### Finding the strain along [100] under uniaxial stress that gives ZnBeS2 (P-4m2) a target minimum direct gap

This work finds, by PBEsol calculations with VASP 6.6.1, the strain along [100] under uniaxial stress for which the minimum direct gap of ZnBeS2 (P-4m2) equals 2.887 eV to within 0.009 eV. We considered exclusively the values -3.6, -2.4, -1.2 and 0 %.

The first run, at 0 %, gives 3.058 eV. Starting from the outermost setting produced a result that was too high. This leaves one side of the range, and -1.2 % is tried next, giving 3.018 eV. Further along, at -3.6 %, the result is 2.883 eV. Agreement with the target of 2.887 eV is within the tolerance, which concludes the search after three runs. An interpolation between the runs places the exact value of 2.887 eV near -3.53 %.